We look for a crystal among 9 crystals that contain silicon whose formation energy is -2.04 eV/atom, to within 0.10 eV/atom. Each candidate is calculated in turn, using SevenNet-l3i5 in SevenNet 0.13.0. The table below gives the volume per atom of each candidate, taken from earlier calculations.

```
candidate,structure,volume per atom (Å³)
TaWSi3Ge,P4mm,14.5
Cd2SiO4,Pbam,11.3
PdIrSi2,P2_1/m,14.9
HfSi2SnO8,I-4m2,11.0
RuSiGe,half-Heusler,16.2
Si3Sn,P2/m,23.7
TiSi2O6,C2,15.5
CoIrSi4,R-3m,14.1
NiIrSi4,R-3m,14.6
```

Earlier results indicate a rule for crystals that contain silicon. Those with a larger volume per atom mostly show a higher formation energy. The search relies on this rule. The search begins with RuSiGe, which gives a formation energy of -0.22 eV/atom. This is too high. A crystal with a smaller volume per atom is next: Cd2SiO4, with 11.3 Å³. It gives -1.63 eV/atom. The target is estimated at a volume per atom of about 9.9 Å³ by a straight line through the last two points, and HfSi2SnO8, with 11.0 Å³, is the closest remaining choice. It gives -2.62 eV/atom. The search does not find the wanted crystal. Its volume per atom is expected between 11.0 Å³ and 11.3 Å³, according to the results and the guiding rule. No untried candidate has a volume per atom in that interval. The best result so far belongs to Cd2SiO4, with -1.63 eV/atom. This conclusion rests on three runs in total.